Finding a wanted maximum zone-centre phonon frequency without LO shift among crystals of space group R-3m

I sought, among 13 crystals of space group R-3m, a crystal with a maximum zone-centre phonon frequency without LO shift of 688.5 cm⁻¹ within 20.0 cm⁻¹. The maximum zone-centre phonon frequency without LO shift was computed with PBE in the unnamed code, one candidate at a time. For each candidate I already have the mean nearest-neighbour distance from previous calculations, which the following table lists.

| candidate | mean nearest-neighbour distance (Å) |
|---|---|
| KBiS2 | 2.959 |
| Cr7Mo6 | 2.512 |
| RbKCu2O3 | 2.171 |
| Cs4NbBiBr12 | 2.935 |
| Cs4NbBiCl12 | 2.772 |
| Cs4NbBiI12 | 3.169 |
| Ti2Nb3N5 | 2.158 |
| Al2NiB6 | 1.924 |
| Sc5PN4 | 2.273 |
| Zr3Ge3N8 | 2.000 |
| ZnNiSe2 | 2.543 |
| LiAg3O2 | 1.943 |
| LiAgF2 | 2.063 |

My choice is guided by earlier results for crystals of space group R-3m, in which those with a larger mean nearest-neighbour distance mostly show a lower maximum zone-centre phonon frequency without LO shift.

The first candidate is Cs4NbBiCl12, with a maximum zone-centre phonon frequency without LO shift of 345.1 cm⁻¹. Since the value falls short of the target, the next candidate should have a smaller mean nearest-neighbour distance. I chose RbKCu2O3 (2.171 Å) and obtained 700.1 cm⁻¹. With this, I have found the crystal sought. The search took two runs.